**Finding the biaxial strain in the (0001) plane that gives Mg3ZnO4 (R3m) a desired band gap**

At which biaxial strain in the (0001) plane does the band gap of Mg3ZnO4 (R3m) come to 2.383 eV, within a tolerance of 0.006 eV? To answer this, a series of AM05 calculations was run in SIESTA. Structural relaxation had been performed earlier with PBE, and the resulting crystal structures were used as they were. Calculations are available only at -1, 0, +1 and +2 %, so the answer can be given only in terms of these settings.

The first setting tried is 0 %, which gives 2.424 eV. Since the result is too high and the direction of change is not yet known, a second run is carried out at −1 %, which yields 2.461 eV. The last two runs, joined by a straight line, suggest that the target lies at about +1.1 %. The next run therefore uses +1 %, the nearest setting available, and gives 2.381 eV. This falls within the tolerance around the target of 2.383 eV, so the search closes after three runs.

The runs described above are collected in the table below, in the order in which they were carried out.

```
strain (%),band gap (eV)
0,2.424
-1,2.461
1,2.381
```